## Picking a crystal with a set volume per atom from crystals of space group I4/mmm

The question is which of 11 crystals of space group I4/mmm has a volume per atom of 18.2 Å³, within 0.9 Å³. The volume per atom is calculated with PBE in VASP 6.6.1, one candidate at a time. For all candidates, the mean atomic mass is known beforehand:

| candidate | mean atomic mass (u) |
|---|---|
| Ni2Cu | 60 |
| Cs2Ca2Br5Cl | 78 |
| Mn2Fe2Ni3Pt9 | 135 |
| Fe2Co3 | 58 |
| LaNi2Ge2 | 80 |
| Pt5B | 164 |
| Cs2Mg5V2Sn | 61 |
| Al2Co2Pt | 73 |
| YAl8Au4 | 84 |
| Zr2VN3 | 46 |
| LuV4Al4Fe4 | 55 |

Going by earlier results for crystals of space group I4/mmm, those with a higher mean atomic mass mostly have a larger volume per atom. This guides which one to try.

For LuV4Al4Fe4, the first candidate, the calculation gives 14.0 Å³. That is too low, so a crystal with a higher mean atomic mass comes next: Al2Co2Pt, whose mean atomic mass is 73 u. It gives 12.8 Å³. Here Al2Co2Pt breaks the rule of thumb, moving away from the target, so more than mean atomic mass matters. Since the result is below the target, I picked YAl8Au4, with a higher mean atomic mass of 84 u, and got 17.8 Å³. This crystal matches 18.2 Å³ within tolerance, which ends the search.